**Pressure required for a given volume per atom of TiPbTeO2 (I4mm)**

Target: volume per atom of TiPbTeO2 (I4mm) equal to 15.21 Å³ ± 0.20 Å³, varying the pressure. Method: PBE, run in CP2K 2026.2. Calculations are available only at the following settings: 0, 5, 10 and 20 GPa.

The first run, at 0 GPa, gives 18.32 Å³. The setting 5 GPa is chosen next, since the value so far is too high and pressure lowers the volume per atom. The calculation at 5 GPa gives 17.28 Å³. The last step moved in the right direction but not far enough, so the next run is at 10 GPa, further on. It gives 16.50 Å³. A straight line through the last two runs reaches the target at about 18.3 GPa. The nearest available setting is 20 GPa, which gives 15.32 Å³. The tolerance is met, and no further runs are needed. The search took four runs.